**Searching crystals of three elements for a set band gap**

Of 12 crystals of three elements, we looked for one with a band gap of 2.05 eV to within 0.20 eV, calculating the band gap with HSE06 in VASP for one candidate at a time. Before these calculations, the crystal structures were relaxed with r2SCAN. Each candidate's mean atomic mass, known beforehand, is listed here.

| candidate | structure | mean atomic mass (u) |
|---|---|---|
| Ga3AsP2 | P3m1 | 57.7 |
| Be3CdSe4 | P-43m | 56.9 |
| MnHO2 | P2_1/c | 22.0 |
| ZrHfO4 | P2_1 | 55.6 |
| MgTiO3 | Pnma | 24.0 |
| Na2Ta4O11 | R-3c | 55.6 |
| GaBO3 | R-3c | 25.7 |
| Hg4TeSe3 | P3m1 | 145.9 |
| Cu2SiO4 | I-42m | 31.3 |
| Hg5Te4S | R3m | 154.5 |
| Zr3Si3N8 | P-6 | 33.6 |
| Al3AsP2 | I-4m2 | 36.3 |

The choice was guided by earlier results for crystals of three elements: a higher mean atomic mass mostly went with a smaller band gap. The first candidate was Na2Ta4O11, with a band gap of 4.98 eV. Too high: the next choice was Hg4TeSe3, whose mean atomic mass was higher at 145.9 u. The result was 0.00 eV. The value fell short of the target, so we moved to a lower mean atomic mass and took Ga3AsP2 (57.7 u), which gave 2.08 eV. With this result the crystal was identified, and the search was complete.